# The minimum direct gap of GaN (wurtzite) as a function of biaxial strain in the (0001) plane

At which biaxial strain in the (0001) plane does the minimum direct gap of GaN (wurtzite) come to 2.33 eV, within 0.01 eV? We answer this with calculations using r2SCAN+D3(BJ)-ATM in the unnamed code. Only the settings -1.5, -0.75, 0, +0.75 and +1.5 % were available for the calculations.

Starting with 0 %, we get 2.39 eV.

This is too high, but a single point does not show the direction, so we make a second run at +0.75 %. The result is 2.32 eV.

With this result inside the tolerance, we can stop the search.